Search over biaxial strain in the (010) plane for a target density in Cu2Ir2W3Mo (Pm)

Sought here is the biaxial strain in the (010) plane that gives Cu2Ir2W3Mo (Pm) a density of 17.277 g/cm³ within 0.070 g/cm³. The values come from PBEsol in VASP 6.6.1. Runs are possible only at -3, -1.5, 0, +1.5 and +3 %.

With +3 % as the starting point, the value is 16.316 g/cm³. It is known that stretching a crystal usually lowers its density. With the current value too low, that points to +1.5 %, and the run there gives 16.614 g/cm³.

From the last two results, a straight line suggests roughly -1.8 %. The nearest choice is -1.5 %, which gives 17.289 g/cm³. This falls within the tolerance, so the search for 17.277 g/cm³ ends with three runs.